Here we search for the biaxial strain in the (001) plane that gives NbPO5 (P4/nmm) a minimum direct gap of 5.757 eV, within 0.007 eV, using HSE06@PBE in GPAW 26.7.0. The structures used here come from an earlier relaxation with PBE, a different method. Keep in mind that runs can be done at -3, -2, -1 and 0 % and nowhere in between.

The first run, at 0 %, gives 5.630 eV. The first result, taken at an end of the range, was too low. That leaves settings on one side only, so we go on with -1 %, which yields 5.734 eV. That step went the right way but not far enough, so we go on to -2 %. It gives 5.753 eV. This is within the tolerance, so the search stops here.